### Which of the crystals of space group P3m1 that contain arsenic has the wanted volume per atom

Which of 14 crystals of space group P3m1 that contain arsenic comes to a volume per atom of 29.7 Å³, give or take 0.5 Å³? To find out, PBEsol calculations in VASP are run for one candidate at a time.

Already known for all of them, the mean atomic mass is shown in the following table.

| candidate | mean atomic mass (u) |
|---|---|
| Al4Ga4AsP7 | 42.41 |
| BaSrCdAs2 | 97.44 |
| Al5InAs3N3 | 43.04 |
| AlBAs2 | 46.91 |
| Ga3AsPN | 54.85 |
| AlB2Sb2As | 61.17 |
| GaBAs2 | 57.59 |
| AlGa2In3As6 | 80.03 |
| VMnAsP | 52.94 |
| Ga2InAsN2 | 59.53 |
| Ga2AsP | 61.34 |
| InBAs2 | 68.87 |
| Al4In2As3P3 | 54.60 |
| MnCrAsP | 53.21 |

Within crystals of space group P3m1 that contain arsenic, previous results suggest that a higher mean atomic mass usually comes with a larger volume per atom, so the mean atomic mass serves as a guide.

The crystal AlB2Sb2As comes first, and its volume per atom turns out to be 19.7 Å³. That is too low, so a crystal with a higher mean atomic mass is chosen next: BaSrCdAs2, whose mean atomic mass is 97.44 u. It gives 29.9 Å³. The result lies within the allowed deviation from the target, and this crystal ends the search.